Finding the strain along [111] under uniaxial stress that gives BaZrO3 (cubic perovskite) a chosen mean nearest-neighbour distance

For BaZrO3 (cubic perovskite), the task is to find the strain along [111] under uniaxial stress at which the mean nearest-neighbour distance equals 2.3064 Å to within 0.0004 Å. The runs below are MACE-MPA-0 calculations done in MACE. Keep in mind that the settings are fixed in advance. Only -2, -1, 0, +1 and +2 % can be used.

At 0 %, the first run gives a value of 2.3045 Å.

To correct a value that is too low, we use the fact that stretching a crystal usually moves its atoms apart. This leads to +2 %, and the run gives 2.3064 Å. This is within the tolerance, so the search ends after two runs.